One of 12 crystals that contain iron is to be found whose degree of spin polarisation near the Fermi level is 41.1 %, to within 2.0 %. LAK calculations in VASP treat one candidate at a time.

From earlier calculations, the candidates have the following mean nearest-neighbour distances:

```json
[
  {"candidate": "Fe3Co2Pt", "structure": "P4/mmm", "mean nearest-neighbour distance (Å)": 2.5347},
  {"candidate": "Fe2Ni", "structure": "antifluorite", "mean nearest-neighbour distance (Å)": 2.4192},
  {"candidate": "Fe2IrSn", "structure": "F-43m", "mean nearest-neighbour distance (Å)": 2.7028},
  {"candidate": "FeO", "structure": "rock salt", "mean nearest-neighbour distance (Å)": 2.1529},
  {"candidate": "Sr2FeSnO6", "structure": "Fm-3m", "mean nearest-neighbour distance (Å)": 2.1268},
  {"candidate": "FeCo3", "structure": "Cu3Au type", "mean nearest-neighbour distance (Å)": 2.5539},
  {"candidate": "FePd3", "structure": "Cu3Au type", "mean nearest-neighbour distance (Å)": 2.7972},
  {"candidate": "Fe3Pd2Pt", "structure": "P4/mmm", "mean nearest-neighbour distance (Å)": 2.7213},
  {"candidate": "FeNi3", "structure": "Cu3Au type", "mean nearest-neighbour distance (Å)": 2.5317},
  {"candidate": "FeNi2Pt", "structure": "C2/m", "mean nearest-neighbour distance (Å)": 2.5658},
  {"candidate": "Fe2PtSn", "structure": "F-43m", "mean nearest-neighbour distance (Å)": 2.7294},
  {"candidate": "Fe2RuSn", "structure": "F-43m", "mean nearest-neighbour distance (Å)": 2.6999}
]
```

For crystals that contain iron, a larger mean nearest-neighbour distance has mostly gone with a lower degree of spin polarisation near the Fermi level in earlier results, and the choice follows this.

First candidate: FeNi3, with 55.5 %. Since the value is too high, the next candidate has a larger mean nearest-neighbour distance: Fe2RuSn, with 2.6999 Å. Result: 39.8 %. The search is over: this is the crystal sought. Total: two runs.